# Finding the share of Hf replaced by Sc that gives HfB2 (P6/mmm) a wanted Grüneisen parameter

We want the Grüneisen parameter of HfB2 (P6/mmm) to come to 1.296, within 0.007, by changing the share of Hf replaced by Sc. Calculations with PBEsol in VASP show when it does. The choice is limited to 0, 25, 50, 75 and 100 %, the only settings at which runs can be made.

A first run at 0 % gives 1.379.

The first result, taken at an end of the range, was too high. That leaves settings on one side only, so we go on with 25 %, which yields 1.333.

A straight line through the last two runs reaches the target at about 45 %. The nearest available setting is 50 %, which gives 1.301.

That is close enough to 1.296, so we stop.